Our target is a density of 2.8 g/cm³ for BeS (zinc blende), within 0.1 g/cm³, and the setting to vary is the share of S replaced by O. Each run is an r2SCAN calculation in the unnamed code. Any answer has to come from a short list, since runs are available at 0, 25, 75 and 100 % and nowhere in between.

Starting at 0 %, we obtain 2.4 g/cm³.

The search began at an extreme setting, and the result came out too low. That leaves settings on one side only. Trying 75 % next gives 2.8 g/cm³. This falls within the tolerance of the target, and the search ends after two runs.